## Search for the shear strain between [11-20] and [1-100] that gives Mo4Te3SeS4 (P3m1) a target mean nearest-neighbour distance

The question is at which shear strain between [11-20] and [1-100] the mean nearest-neighbour distance of Mo4Te3SeS4 (P3m1) reaches 2.517 Å, within 0.001 Å. Calculations with MACE-MPA-0+D3(BJ) in MACE 0.3.16 answer it. No runs can be made at settings other than 0, +1.5, +3 and +4.5 %.

The first run is made at 0 %. It gives 2.526 Å. Step one took the extreme setting. The value came out too high. This leaves settings on a single side. +3 % is chosen next. The result is 2.517 Å. This value is within the tolerance around the target of 2.517 Å. The search is complete after two runs.